### Among crystals of space group P6_3mc, a crystal with the wanted effective electron mass

The question for this entry: which of 11 crystals of space group P6_3mc has an effective electron mass of 0.049 mₑ, within 0.010 mₑ? We calculate the effective electron mass with PBEsol in GPAW, one candidate at a time. The table below lists the band gap of each candidate, taken from earlier calculations.

| candidate | band gap (eV) |
|---|---|
| LiMgSb | 0.97 |
| KZnSb | 0.32 |
| Li6ZnS4 | 2.89 |
| Na6ZnS4 | 2.13 |
| Na2LiSb | 0.74 |
| CdSe | 0.48 |
| K5AuAsP | 0.48 |
| CsSnAs | 0.37 |
| CdZnS2 | 1.30 |
| K6ZnS4 | 2.06 |
| MgZnSe2 | 1.57 |

Earlier results tell us that for crystals of space group P6_3mc, the effective electron mass is mostly larger when the band gap is larger. That guides the choice here.

We begin with K5AuAsP and obtain 0.256 mₑ. The result is above the target. We move to a smaller band gap and pick KZnSb (0.32 eV), which gives 0.047 mₑ. That is close enough to 0.049 mₑ, and this crystal is the one we were after.